Selecting a crystal by its band gap from among crystals that contain selenium

Calculations with HSE06@PBE in GPAW are used to identify which of 11 crystals that contain selenium has a band gap of 1.048 eV, to within 0.050 eV. They are done one candidate at a time. The crystal structures had been relaxed with r2SCAN+D3(BJ) before these calculations. For all candidates, the mean atomic mass is known in advance:

<table>
<tr><th>candidate</th><th>structure</th><th>mean atomic mass (u)</th></tr>
<tr><td>GaSe</td><td>R3m</td><td>74.35</td></tr>
<tr><td>In8Se5S3</td><td>Cm</td><td>88.10</td></tr>
<tr><td>W2SeS3</td><td>Pm</td><td>90.47</td></tr>
<tr><td>SnSeS</td><td>Cm</td><td>76.58</td></tr>
<tr><td>Al8Se5S3</td><td>Cm</td><td>44.18</td></tr>
<tr><td>Sb8Te5SeS6</td><td>Pm</td><td>94.17</td></tr>
<tr><td>Ga2SeS</td><td>P3m1</td><td>62.62</td></tr>
<tr><td>W2SeS3</td><td>Cm</td><td>90.47</td></tr>
<tr><td>Zr2Sn2SeS7</td><td>P3m1</td><td>60.27</td></tr>
<tr><td>Ga3In3Te4Se2</td><td>Cm</td><td>101.83</td></tr>
<tr><td>In4Te2SeS</td><td>Cm</td><td>103.19</td></tr>
</table>

The choice is guided by earlier results for crystals that contain selenium, which show that those with a higher mean atomic mass mostly have a smaller band gap.

The search opens with W2SeS3 (Pm). Its band gap is 1.477 eV. The result exceeds the target. The next candidate therefore has a higher mean atomic mass: Ga3In3Te4Se2 (101.83 u), which gives 1.152 eV. Since the value lies above the target, In4Te2SeS follows, with its higher mean atomic mass of 103.19 u. It yields 0.585 eV. After three runs, the search ends without a match. The results so far, together with the rule that guided the search, place the wanted crystal at a mean atomic mass between 101.83 u and 103.19 u, yet none of the remaining candidates falls within that interval. The closest result was obtained for Ga3In3Te4Se2, at 1.152 eV.